## Choosing the thickness of a hydrogen-capped film with (110) faces that gives C (diamond) a target electron affinity

The task in this exercise is to find the thickness of a hydrogen-capped film with (110) faces that brings the electron affinity of C (diamond) to 0.615 eV, to within 0.005 eV, using r2SCAN as implemented in the unnamed plane-wave code. Calculations are available only at the following settings: 3.8, 8.8, 13.8 and 18.9 Å.

To start, we try 18.9 Å, which gives 0.588 eV. Here the first result is too low, and it came from an extreme setting. That leaves settings on one side only. Taking 8.8 Å next, we obtain 0.613 eV. This is within the tolerance, so the search ends.